## Selecting a crystal from crystals of space group I4mm by its maximum zone-centre phonon frequency without LO shift

In this section I try to find which of 17 crystals of space group I4mm has a maximum zone-centre phonon frequency without LO shift of 283.70 cm⁻¹ to within 20.00 cm⁻¹, calculating the maximum zone-centre phonon frequency without LO shift of one candidate after another with MACE-MPA-0 in MACE. The table below lists the known mean atomic mass of all the candidates.

| candidate | mean atomic mass (u) |
|---|---|
| SrMnOsO4 | 56.68 |
| Ca4BiSbO | 72.44 |
| ZrPtGe3S7 | 60.72 |
| TiTa3VC5 | 70.17 |
| BaNi2BiAs | 107.72 |
| GdAl3Ni | 59.38 |
| BaCuSnO4 | 54.80 |
| HfVCrN3 | 53.91 |
| SrLuGaO4 | 56.62 |
| SrTi2PbO6 | 48.65 |
| Sr3HfSnO7 | 56.00 |
| Ti2CoCu3W2 | 89.12 |
| AlCoCu | 49.82 |
| Hf2NbCN2 | 81.65 |
| Pt4SiGe3 | 128.29 |
| TiAlIr | 89.02 |
| YScPdO4 | 43.47 |

The choice of candidates was guided by earlier results for crystals of space group I4mm, which show that those with a higher mean atomic mass mostly have a lower maximum zone-centre phonon frequency without LO shift.

Starting with ZrPtGe3S7, the maximum zone-centre phonon frequency without LO shift comes out as 427.85 cm⁻¹.

As this is too high, a crystal with a higher mean atomic mass was needed, so Ca4BiSbO (mean atomic mass of 72.44 u) came next and gave 291.19 cm⁻¹.

With a result of 291.19 cm⁻¹, Ca4BiSbO meets the target of 283.70 cm⁻¹, and the search was completed in two runs.